# Crystals of space group Cm that contain oxygen: locating a crystal with a prescribed bulk modulus

To identify a crystal with a bulk modulus of 100 GPa (tolerance 3 GPa) among 11 crystals of space group Cm that contain oxygen, SevenNet-0 calculations were run in SevenNet 0.13.0 for one candidate at a time. The table below gives the volume per atom for each candidate, as obtained in previous calculations.

```
candidate	volume per atom (Å³)
ZrSiN2O	14.595
Sc2In4O9	12.361
Ag2HgSiTe2SeO	26.805
YSc3ZrHfO10	14.379
Mg3ScAl3In2O12	11.404
MgZnCd4O6	15.291
CaHf2ZnO4F4	12.156
Lu2HfSiO7	14.190
Mg2Al3InO8	10.752
Al2Ga2SiO8	10.341
La2TaSbO8	14.044
```

Earlier results for crystals of space group Cm that contain oxygen had shown a tendency for those with a larger volume per atom to have a lower bulk modulus, and the search made use of this. The search began with CaHf2ZnO4F4, which gave 104 GPa. The next candidate, Sc2In4O9, was chosen for its larger volume per atom of 12.361 Å³, because the previous value was too high. It gave 157 GPa. For Sc2In4O9, the value moved away from the target in spite of the rule of thumb. Other factors besides the volume per atom evidently played a role, and further candidates were calculated. Since the value exceeded the target, the next candidate had a larger volume per atom. This was MgZnCd4O6 (15.291 Å³), which gave 102 GPa. This crystal was therefore the one sought, and the search ended.